# Biaxial strain in the (001) plane needed to reach a target strain normal to the plane in AlGa2As3 (Imm2)

For AlGa2As3 (Imm2), the question is which biaxial strain in the (001) plane gives a strain normal to the plane of 1.99 %, within 0.20 %. Calculations with PBEsol, run in VASP 6.6.1, are used to answer it. Keep in mind that runs exist only for -2, -1, +1 and +2 %, so the answer must be one of these settings.

We begin at +1 %, where the calculation gives -0.95 %. The value so far is too low. Since a crystal that is stretched in a plane usually gets thinner across it, the next setting to try is -1 %, which gives 0.94 %. From the last two runs, a linear estimate places the target at roughly -2.1 %. The next run is at -2 %, the closest available setting, and yields 1.86 %. Since this lies within the tolerance, the search is finished.

All runs discussed so far are collected in the following table, in the order they were made.

\begin{tabular}{lr}
\hline
strain (\%) & normal strain (\%) \\
\hline
1 & -0.95 \\
-1 & 0.94 \\
-2 & 1.86 \\
\hline
\end{tabular}